We want the biaxial strain in the (001) plane that brings the band gap of CoSbS (P2_13) to 1.902 eV, with a tolerance of 0.006 eV. To find it, we run calculations with PBE0 in VASP at several settings. Before these calculations, the crystal structures had been relaxed with PBEsol. For this exercise, a calculation can be done at -2.4, -1.6, -0.8 and 0 %, but not in between or beyond these values.

The first run, at 0 %, gives 2.013 eV. We began at one end of the range and got a value above the target. The search can only continue in one direction now. Trying −1.6 % gives 1.943 eV.

A linear estimate from the last two runs puts the target at roughly −2.54 %. The nearest setting we can use is −2.4 %, which gives 1.898 eV. We are within the tolerance now, and the search stops.